This section determines the biaxial strain in the (001) plane at which RuO2 (rutile) attains a volume per atom of 10.05 Å³, within 0.03 Å³, using PET-MAD-S 1.6 calculations carried out in UPET. Calculations are available at -2.4, -1.2, 0, +1.2 and +2.4 % and at no other settings.

A first calculation is made at 0 % and returns 10.40 Å³. It is known that stretching a crystal usually gives it more volume. Given a value that is too high, the search turns to −2.4 %, where the result is 10.07 Å³. This lies within the tolerance of the target, and the search ends after two runs.